### Adjustment of the biaxial strain in the (001) plane to reach a chosen in-plane stress for HfO2 (Pnma)

The aim here is to find the biaxial strain in the (001) plane at which HfO2 (Pnma) has an in-plane stress of −9.87 GPa, within 1.00 GPa, using r2SCAN calculations in the unnamed code. The workflow supports runs at the following settings only: -2.4, -1.2, +1.2 and +2.4 %.

The search begins with a run at +1.2 %. The result is 5.08 GPa.

Because more stretching needs more tensile stress and the current value is too high, the workflow selects −1.2 % as the next setting. It returns −5.76 GPa.

A straight line through the last two runs reaches the target at about −2.1 %. The nearest available setting is −2.4 %, which gives −12.19 GPa.

The search ends without a match. Settings −2.4 % and −1.2 % are adjacent and bracket −9.87 GPa, yet both results fall outside the tolerance. Of the two, −2.4 % comes closest with −12.19 GPa, and linear interpolation places the target at roughly −2.0 %.